### Volume per atom of Ag (P6_3/mmc) as a function of strain along [1-100] under uniaxial stress

At which strain along [1-100] under uniaxial stress does the volume per atom of Ag (P6_3/mmc) reach 17.00 Å³, within 0.01 Å³? Calculations with PBEsol in SIESTA 5.4.2 answer this question. Runs are restricted to -0.75, 0, +0.75 and +1.5 %, and no intermediate settings can be computed.

The search begins at 0 %, which gives 16.92 Å³.

Because stretching a crystal usually gives it more volume, a value that is too low calls for a move toward +1.5 %. The run there gives 17.00 Å³. That is close enough to 17.00 Å³, so the search stops after two runs.